Finding the biaxial strain in the (0001) plane that gives ScAu2BiO4 (P-3m1) a wanted in-plane stress

For ScAu2BiO4 (P-3m1), we search for the biaxial strain in the (0001) plane that yields an in-plane stress of 0.9 GPa, allowing a deviation of 0.2 GPa. Each trial is a calculation with r2SCAN in GPAW 26.7.0. A run is possible at each of -1.5, -0.75, +0.75 and +1.5 %, and these are the only settings we can use.

A first calculation at -0.75 % returns -1.0 GPa.

The result up to this point is too low. It is known that more stretching needs more tensile stress, so the setting has to be shifted accordingly, and with +1.5 % the calculation gives 1.9 GPa.

From the last two points, a straight line hits the target at about +0.72 %. Running at +0.75 %, as close as the settings allow, yields 1.0 GPa.

This lies within the tolerance of the target, so the search ends here.